### A crystal with a prescribed maximum zone-centre phonon frequency without LO shift from among crystals of three elements

Which of 8 crystals of three elements reaches a maximum zone-centre phonon frequency without LO shift of 570.25 cm⁻¹, within 20.00 cm⁻¹? To answer this, I computed the maximum zone-centre phonon frequency without LO shift of one candidate at a time with SevenNet-l3i5 in SevenNet.

I list below the mean atomic mass of each candidate, which is known in advance.

| candidate | structure | mean atomic mass (u) |
|---|---|---|
| InCuTe2 | R-3m | 108.39 |
| NiCu2Ir | P4mm | 94.50 |
| Zr3SiC4 | P-43m | 43.73 |
| Ni4Si3Ge | R3 | 48.96 |
| PdRuSi2 | P2_1 | 65.91 |
| RuGeO4 | Cmmm | 39.62 |
| CaCu2Si2 | I4/mmm | 44.67 |
| FeCo3Si4 | R3 | 43.12 |

Earlier results for crystals of three elements show that those with a higher mean atomic mass mostly have a lower maximum zone-centre phonon frequency without LO shift. I used this trend to guide the choice of candidates.

The search opened with Zr3SiC4, which yielded 734.17 cm⁻¹.

With the result too high, I selected PdRuSi2, which has a higher mean atomic mass of 65.91 u. It yielded 339.04 cm⁻¹.

A straight line through the last two results puts the target at a mean atomic mass of about 52.93 u. Of the remaining candidates, Ni4Si3Ge comes closest, at 48.96 u, and it gave 353.80 cm⁻¹.

The result lies below the target, which calls for a lower mean atomic mass. I took CaCu2Si2, at 44.67 u, and its calculation gave 405.33 cm⁻¹.

The search did not yield a crystal with the target value of 570.25 cm⁻¹. From the trend in my results and the rule I followed, the mean atomic mass of such a crystal should lie between 43.73 u and 44.67 u, but no candidate that I have not yet computed falls there. The closest was Zr3SiC4, with 734.17 cm⁻¹.